The study seeks the share of N replaced by C at which AlN (wurtzite) has a distance to the site's neighbours of 1.89 Å, within 0.01 Å. We run PET-OMat-S+D3(BJ) in UPET to find it. Runs are available at 0, 4.17, 6.25 and 12.5 % and at no other setting.

Our first run uses 12.5 % and returns 1.94 Å. The opening run at the edge of the range returns a value above the target. That leaves settings on one side only, and 6.25 % comes next, with a result of 1.92 Å. The change points the right way but falls short. We go on to 0 % and obtain 1.89 Å. With this the search reaches 1.89 Å within the tolerance and stops.